Looking for the biaxial strain in the (0001) plane that gives LuGa2InO6 (R3) the wanted band gap

We want the band gap of LuGa2InO6 (R3) at 2.690 eV, within 0.020 eV, and need the biaxial strain in the (0001) plane that gets us there. Method: PBEsol, program: VASP. The available settings are limited to -1.6, -0.8, 0, +0.8 and +1.6 %, and the answer must be sought among these.

Run 1 at 0 % gives 2.541 eV. That falls short, but one run isn't enough to pick a direction. At -0.8 % we get 2.616 eV. Going by a linear estimate, about -1.59 %. The nearest setting is -1.6 %, giving 2.680 eV. That is within the tolerance, so the search stops here after three runs.